## Target Debye temperature among crystals of space group C2/m

It is to be determined which of 17 crystals of space group C2/m reaches a Debye temperature of 396.86 K, with a tolerance of 20.00 K. The calculations are run one candidate at a time in the unnamed code, with PBEsol.

From earlier calculations, the following values of volume per atom are available for the candidates:

| candidate | volume per atom (Å³) |
|---|---|
| Na2In3AgS6 | 20.10 |
| Ni2Pt2W | 13.24 |
| Ba2SrCaCu4Bi4 | 27.34 |
| Na2Nb4O11 | 14.56 |
| Sc2Se3 | 23.40 |
| Al5Ni | 14.59 |
| Sc4AlGaN6 | 10.46 |
| ThZr2O6 | 14.44 |
| CdSn5Se6 | 25.75 |
| Ru3OsSb8 | 21.08 |
| NiCuPd2Sn4 | 18.60 |
| MgSb2O6 | 12.46 |
| SrCa4O5 | 14.20 |
| Hf2V2CN3 | 10.20 |
| Zn2CdC3N6 | 11.27 |
| ZrIn2F6 | 19.08 |
| Ba6NO3F2 | 21.06 |

For crystals of space group C2/m, earlier results indicate that the Debye temperature is mostly lower when the volume per atom is larger. This trend was applied when selecting candidates.

For SrCa4O5, the first candidate, a Debye temperature of 596.54 K is calculated. With the result above the target, Ba6NO3F2 is calculated next, as its volume per atom of 21.06 Å³ is larger. This yields 273.13 K. The linear estimate from the last two results is a volume per atom of about 18.44 Å³. The remaining candidate nearest to that is NiCuPd2Sn4, at 18.60 Å³, and it gave 255.94 K. With NiCuPd2Sn4, the result moved away from the target instead of toward it. The volume per atom is evidently not all that counts, and further candidates are tried. With the result below the target, ThZr2O6 is calculated next, as its volume per atom of 14.44 Å³ is smaller. This yields 402.60 K. Since the result lies within the tolerance of the target, the search among the crystals is ended here, after four runs.